Dependence of the density of TiTaC2 (R-3m) on strain along [0001] under uniaxial stress

The aim is the strain along [0001] under uniaxial stress that brings the density of TiTaC2 (R-3m) to 9.73 g/cm³ within 0.01 g/cm³. The calculations use PET-OMat-S in UPET 0.3.1. Calculations are available only at -1, 0, +1 and +2 %.

We begin at 0 %, which gives 9.77 g/cm³. The value so far is too high. Since stretching a crystal usually lowers its density, the next run used +2 %, which gave 9.67 g/cm³. The linear estimate from the last two runs places the target near +0.8 %. We run at +1 %, the closest available setting, and obtain 9.72 g/cm³. This value falls within the tolerance, and no further runs are needed.